This search looked for the thickness of a film with (001) faces at which TiRuSi (Pnma) had a work function of 3.558 eV, within 0.008 eV. All runs used PBE in CP2K. Calculations were possible only at 3.6, 7.2, 10.9 and 14.5 Å, so the search was restricted to these settings.

A first run was made at 7.2 Å. It gave 3.588 eV. Because the value was too high and one run could not tell the direction, the next run was placed at 10.9 Å. It gave 3.573 eV.

The change was in the right direction but too small, so we went on to 14.5 Å and obtained 3.554 eV. This met the requirement, and no further runs were made.